Among 10 crystals of space group Pnma, we look for an effective electron mass of 0.571 mₑ with a tolerance of 0.010 mₑ. The effective electron mass of each candidate is calculated with PBE in CP2K, one at a time. Each candidate's band gap is known from earlier calculations. The values are:

| candidate | band gap (eV) |
|---|---|
| Li2HClO | 5.137 |
| CaZrS3 | 1.234 |
| YF3 | 7.634 |
| GeAs2S4 | 0.720 |
| PbAs2S4 | 0.759 |
| TlAgTe | 0.615 |
| SnAs2S4 | 0.684 |
| Al2SnO5 | 2.412 |
| CsSrBr3 | 4.359 |
| SrCaSi | 0.506 |

Earlier results for crystals of space group Pnma show that those with a larger band gap mostly have a larger effective electron mass. This rule guides the choice of the next candidate. The first calculation is for SnAs2S4 and gives 0.267 mₑ. This is too low, so the next candidate should have a larger band gap. We take Al2SnO5, whose band gap is 2.412 eV. It gives 0.357 mₑ. Too low. Following the rule of thumb, we pick CsSrBr3, with a larger band gap of 4.359 eV. The result is 0.354 mₑ. The result for CsSrBr3 moved away from the target, against the rule of thumb. So the band gap does not decide everything. The search continues. To raise the result, we choose a larger band gap. The candidate Li2HClO (5.137 eV) gives 0.572 mₑ. This crystal meets the target of 0.571 mₑ within the tolerance. The search ends here, after four runs.